The question is which of 13 crystals of two elements has a bulk modulus of 115 GPa. A tolerance of 6 GPa is allowed. Each candidate is calculated one at a time with PBE in Quantum ESPRESSO.

The table gives the volume per atom for each candidate. These values come from earlier calculations.

```json
[
  {"candidate": "NiW3", "structure": "Cu3Au type", "volume per atom (Å³)": 14.84},
  {"candidate": "ZrC", "structure": "zinc blende", "volume per atom (Å³)": 16.49},
  {"candidate": "LaSe", "structure": "rock salt", "volume per atom (Å³)": 28.46},
  {"candidate": "FeCo", "structure": "CsCl type", "volume per atom (Å³)": 11.52},
  {"candidate": "TiAl", "structure": "WC type", "volume per atom (Å³)": 16.71},
  {"candidate": "Li3As", "structure": "Fm-3m", "volume per atom (Å³)": 14.44},
  {"candidate": "SnC", "structure": "rock salt", "volume per atom (Å³)": 13.82},
  {"candidate": "WO3", "structure": "Cmcm", "volume per atom (Å³)": 14.38},
  {"candidate": "AlN", "structure": "zinc blende", "volume per atom (Å³)": 10.67},
  {"candidate": "YZn", "structure": "CsCl type", "volume per atom (Å³)": 22.80},
  {"candidate": "Li2Te", "structure": "antifluorite", "volume per atom (Å³)": 22.92},
  {"candidate": "ZnAu", "structure": "CsCl type", "volume per atom (Å³)": 16.10},
  {"candidate": "Ga2Pt", "structure": "antifluorite", "volume per atom (Å³)": 18.13}
]
```

The choice rests on earlier results for crystals of two elements. There, a larger volume per atom mostly comes with a lower bulk modulus.

The first calculation is for SnC. It yields 134 GPa. The result lies above the target. So we move to a larger volume per atom. NiW3, with 14.84 Å³, gives 273 GPa. NiW3 breaks the rule of thumb. Its result moved away from the target. The volume per atom does not settle the matter alone. We keep searching. Since the result is too high, the next candidate has a larger volume per atom. We choose LaSe (28.46 Å³) and obtain 69 GPa. The result lies below the target. So we move to a smaller volume per atom. YZn, with 22.80 Å³, gives 62 GPa. This result of YZn runs against the guide. So the volume per atom is not the only thing that counts. We go on with the search. Because the result lies below the target, the choice falls on a crystal with a smaller volume per atom, namely Ga2Pt (18.13 Å³). The calculated value is 109 GPa. Ga2Pt meets the target with 109 GPa. The search took five runs.